**Adjusting the thickness of a hydrogen-capped film with (111) faces to reach a target band gap in Ge (diamond)**

At which thickness of a hydrogen-capped film with (111) faces does the band gap of Ge (diamond) reach 0.880 eV? We allow a tolerance of 0.010 eV and find the answer with r2SCAN calculations in GPAW 26.7.0. These calculations did not relax the structures themselves. The structures had already been relaxed with LDA. The settings available to us are limited to 9.8, 13, 16.3 and 19.5 Å, so the search has to stay within these values.

To start, we run the calculation at 19.5 Å. It gives 0.655 eV. A value that is too low at an extreme setting narrows the search a good deal: only the settings on one side are left. Following this, we move on to 16.3 Å. The calculation gives 0.697 eV. The value moved toward the target without reaching it. The next run goes further, to 13 Å, and gives 0.764 eV. We moved in the right direction, but not far enough. So we go on to 9.8 Å and get 0.878 eV. Because this is within the tolerance, the search is finished after four runs.